# Finding a suitable mean nearest-neighbour distance among crystals of space group P4/mmm

This page records a search among 12 crystals of space group P4/mmm for a mean nearest-neighbour distance of 2.954 Å (tolerance 0.030 Å). Each candidate was calculated individually with MACE-MPA-0 as implemented in MACE.

The mean atomic mass is available for all candidates and is tabulated here.

| candidate | mean atomic mass (u) |
|---|---|
| LiAgO | 43.60 |
| BeNiCu2 | 48.70 |
| La2HfPbO6 | 75.95 |
| FeCo7 | 58.55 |
| BaSrTaSnO6 | 62.06 |
| ZrZn2In | 84.20 |
| Ti2NbMoN4 | 42.58 |
| TiPdSi2 | 52.61 |
| LaTiAl2O6 | 33.67 |
| Cd2AgH3O | 50.24 |
| Y3Zn2Cu | 76.84 |
| Sr2NbSnO6 | 48.29 |

Earlier results for crystals of space group P4/mmm show that those with a higher mean atomic mass mostly have a larger mean nearest-neighbour distance. This tendency guides the choice of the next candidate. A first calculation on LiAgO yields 2.100 Å. To raise the result, a candidate with a higher mean atomic mass is needed. ZrZn2In, at 84.20 u, gives 2.956 Å. This crystal meets the target within the tolerance and is the one sought.